Screening crystals that contain sulfur for a target Debye temperature

The aim is to find which of 8 crystals that contain sulfur has a Debye temperature of 141.57 K, within 3.00 K. The Debye temperature is calculated with PET-MAD-S 1.6 in UPET, one candidate at a time. Known values of the mean atomic mass for the candidates:

```
candidate,mean atomic mass (u)
Mg5SeS4 (R3m),32.87
MgZn2CdSe2S2 (Cmm2),61.19
Hg4Se3S (P-43m),133.92
Mg6Al3BS12 (Pm),28.29
PtMoS4 (Imma),69.88
Cu2AgSbS4 (I-42m),60.62
Zn4HgS5 (I-4m2),62.24
Mg6Se5S (Cm),47.73
```

Earlier results for crystals that contain sulfur show that those with a higher mean atomic mass mostly have a lower Debye temperature, which guides the choice.

The first candidate is Mg6Al3BS12, with a Debye temperature of 406.15 K. This is too high, so a crystal with a higher mean atomic mass is next: Hg4Se3S, at 133.92 u. It gives 142.84 K. The search ends with Hg4Se3S, whose value of 142.84 K meets the target, after two runs.